# Dependence of the lattice parameter b of Ni3Pt2 (C2/m) on share of Ni replaced by Pd

Target: lattice parameter b of Ni3Pt2 (C2/m) equal to 3.67 Å ± 0.01 Å, varying the share of Ni replaced by Pd. Method: LDA, run in SIESTA 5.4.2. Only the settings 0, 33.3, 66.7 and 100 % can be computed.

A first calculation at 100 % returns 3.86 Å. An extreme setting was used first and gave a value above the target. The search is thus confined to the settings on the opposite side, of which 66.7 % is taken next. It yields 3.80 Å.

The change was in the correct direction but too small. Continuing to 0 % gives 3.66 Å. With this result the target of 3.67 Å is reached within the tolerance, and the search stops.

The runs are summarized in the following table, in chronological order.

```json
[
  {"share replaced (%)": 100, "b (Å)": 3.86},
  {"share replaced (%)": 66.7, "b (Å)": 3.80},
  {"share replaced (%)": 0, "b (Å)": 3.66}
]
```